Search for a target effective hole mass among crystals of four elements

The question is which of 9 crystals of four elements has an effective hole mass within 0.07 mₑ of 0.97 mₑ. mBJ calculations in VASP are done for one candidate at a time. The geometries were taken from earlier relaxations with r2SCAN.

For each candidate, the band gap is already known from earlier calculations and is shown in the table.

| candidate | structure | band gap (eV) |
|---|---|---|
| Rb2SnPbF6 | P4/mmm | 3.11 |
| LiAl3As2Se2 | P-4m2 | 2.66 |
| CaZrIn2O6 | R32 | 4.11 |
| Mg2GaAgSe4 | I-42m | 2.55 |
| MgZn5Cd2O8 | Pm | 2.16 |
| CaAlBiO | P6_3mc | 1.73 |
| YSc2Al3N6 | Amm2 | 1.80 |
| Mg2GeSnO6 | R3 | 5.12 |
| Li2CdSnS4 | Pmn2_1 | 3.16 |

For crystals of four elements, earlier results indicate that the effective hole mass is mostly larger when the band gap is larger. This rule guided the next choice. The first calculation is for CaZrIn2O6 and gives 1.70 mₑ. The value is above the target, and Li2CdSnS4, with a smaller band gap of 3.16 eV, is tried next. It gives 0.92 mₑ. The search ends here, as this crystal fits the target. In total, two runs were made.